For YBe2N2Cl (P-6m2), which biaxial strain in the (0001) plane brings the minimum direct gap to 1.89 eV, within 0.02 eV? Each trial is a PBE calculation in Quantum ESPRESSO 7.5. The available settings are -1.6, -0.8, 0, +0.8 and +1.6 %. There are no runs at any other setting.

We start at 0 %. That gives 1.66 eV. +1.6 % next, since the result is too low and a single run shows no direction. It gives 1.88 eV. That is within the tolerance, so the search stops here.